Tuning the density of states near the Fermi level of Lu (hcp) through the strain along [0001] under uniaxial stress

The density of states near the Fermi level of Lu (hcp) is to be brought to 1.723 states/eV per atom, within 0.009 states/eV per atom, by choosing the strain along [0001] under uniaxial stress. Calculations use PBE in CP2K 2026.2. Only the settings -2, -1, 0, +1 and +2 % are available for calculation.

The first run, at 0 %, gives 1.699 states/eV per atom. The value lies too low. To find which way to go, the next run is at +1 %, and it gives 1.742 states/eV per atom. No available setting meets the target of 1.723 states/eV per atom within the tolerance. The target falls between the results for 0 % and +1 %, which are adjacent settings. Of these two, +1 % comes closest, with 1.742 states/eV per atom. Linear interpolation places the target at about +0.6 %.